This section determines, by r2SCAN calculations in the unnamed code, the biaxial strain in the (11-20) plane that brings the maximum zone-centre phonon frequency without LO shift of In2O3 (R-3c) to 621.96 cm⁻¹ with a tolerance of 1.00 cm⁻¹. Only the settings -1.5, -0.75, 0, +0.75 and +1.5 % are available for these runs.

The search begins at 0 %, where the value is 610.82 cm⁻¹. That is too low, but which way to go is not yet known from one run. A trial at +1.5 % gives 598.26 cm⁻¹. The last two points, joined by a straight line, meet the target at around -1.33 %. Taking the nearest available setting, -1.5 %, the result is 625.15 cm⁻¹. The runs at -1.5 % and 0 % now bracket the target. A run at the intermediate setting -0.75 % gives 617.83 cm⁻¹. No setting meets the tolerance. The target of 621.96 cm⁻¹ lies between the results for the neighbouring settings -1.5 % and -0.75 %, but neither is close enough. The nearer is -1.5 %, at 625.15 cm⁻¹. A straight line between the two results reaches the target at about -1.17 %.